Here is the question. At which strain along [001] under uniaxial stress does the uniaxial stress of CdCuAg (Imma) reach -0.649 GPa, within 0.070 GPa? We answer it with PBEsol calculations in VASP. There are runs at -1.5, -0.75, +0.75 and +1.5 %. Those are the only settings we can use.

At -0.75 %, the first run gives -0.360 GPa.
Right now we are too high. From physics, more stretching needs more tensile stress. So the next run should use -1.5 %. That run gives -0.656 GPa.
That meets the target. At -1.5 % the value is -0.656 GPa. It took two runs.